The lattice parameter c of VMoS4 (P-6m2) should come to 11.905 Å, within 0.020 Å. The question is which pressure achieves this. Runs with rev-vdW-DF2 in VASP 6.6.1 are used to find out. The search is limited to 0, 0.5, 1, 1.5 and 2 GPa. Runs cannot be made at any other setting.

First run: at 0 GPa, the value is 12.072 Å. The value so far is too high. It is known that pressure usually shortens the lattice parameters. The next setting is therefore 0.5 GPa. It gives 11.976 Å. The last two runs define a straight line. It meets the target near 0.87 GPa. The run is made at 1 GPa, the nearest setting, and gives 11.896 Å. That is close enough to 11.905 Å. No further runs are needed.